# Locating the biaxial strain in the (11-20) plane that gives MoTe2 (P6_3/mmc) a chosen mean nearest-neighbour distance

This brief seeks the biaxial strain in the (11-20) plane that brings the mean nearest-neighbour distance of MoTe2 (P6_3/mmc) to 2.7660 Å within 0.0003 Å, using rVV10 in the unnamed code. Calculations are restricted to -0.75, 0, +0.75 and +1.5 %, with no values in between.

First run: 2.7651 Å at 0 %.
+0.75 % is chosen next because the value is too low and stretching a crystal usually moves its atoms apart. It gives 2.7659 Å.
That meets the target of 2.7660 Å within the tolerance, and the search stops after two runs.